# Setting the minimum direct gap of CdF2 (fluorite) through the strain along [110] under uniaxial stress

At what strain along [110] under uniaxial stress does the minimum direct gap of CdF2 (fluorite) come to 5.60 eV, within 0.01 eV? The runs below, done with HSE06@PBE in GPAW, answer this. Before these calculations, the structures had been relaxed with PBEsol. I should say that runs are possible at -4.5, -3, -1.5 and 0 % and at nothing in between.

Starting at 0 %, the result was 5.63 eV. The first run was at one end of the available settings, and its result came out too high. That leaves only the settings on one side, so the next run used −1.5 %, which gives 5.59 eV. This result is close enough to 5.60 eV, so no further runs are needed. The search took two runs in total. Interpolating between the runs, exactly 5.60 eV would be reached at about −1.13 %.